The task is to determine the biaxial strain in the (001) plane that brings the maximum zone-centre phonon frequency without LO shift of ZnHgTeS (Pmm2) to 219.38 cm⁻¹, allowing a deviation of 0.60 cm⁻¹. Each run is a PBE calculation in VASP. Consider only -0.8, 0, +0.8 and +1.6 %, since runs at any other setting are not possible here.

The run at 0 % returns 223.89 cm⁻¹.

This is too high. One run does not show which direction lowers the value, so a second run is made at +0.8 %. It gives 220.79 cm⁻¹.

Right direction, too small a step. At +1.6 % the calculation gives 217.68 cm⁻¹.

Result. Between +0.8 % and +1.6 % there is no further setting, and the target 219.38 cm⁻¹ lies between their results. Neither is within the tolerance. The best available choice is +0.8 %, which gives 220.79 cm⁻¹. Interpolating linearly, the target corresponds to about +1.16 %.